A search over biaxial strain in the (10-10) plane for the wanted density of Si4Ge (R3m)

Here is the question. At which biaxial strain in the (10-10) plane does the density of Si4Ge (R3m) reach 3.016 g/cm³, within 0.008 g/cm³? We answer it with PET-OMAD-S calculations in UPET 0.3.1. There are runs at -1, 0, +1 and +2 %. Those are the only settings we can use.

The first run is at 0 %. It gives 2.999 g/cm³.

Right now we are too low. From physics, stretching a crystal usually lowers its density. So the next run should use -1 %. That run gives 3.039 g/cm³. The search ends without a match. The results for -1 % and 0 % lie on either side of 3.016 g/cm³. These settings are neighbours, and neither is within the tolerance. 0 % is closest, with 2.999 g/cm³. Between them, a straight line crosses the target at about -0.4 %.